## The biaxial strain in the (001) plane at which BeO (P4_2/mnm) reaches a target band gap

The question here is which biaxial strain in the (001) plane sets the band gap of BeO (P4_2/mnm) to 8.21 eV, within 0.03 eV, and we answer it with r2SCAN calculations in the unnamed code. The available settings are -2, -1, 0, +1 and +2 %, and no others.

At 0 %, the first run yields 8.09 eV.

The result falls short of the target, but one run alone does not indicate the direction. A second run at +2 % gives 7.82 eV.

A linear estimate from the last two runs places the target near -0.9 %. We run at -1 %, the closest setting available, and obtain 8.21 eV.

This is close enough to the target of 8.21 eV, which ends the search after three runs.

The following table summarises all of these runs in the sequence in which they are carried out.

| strain (%) | band gap (eV) |
|---|---|
| 0 | 8.09 |
| 2 | 7.82 |
| -1 | 8.21 |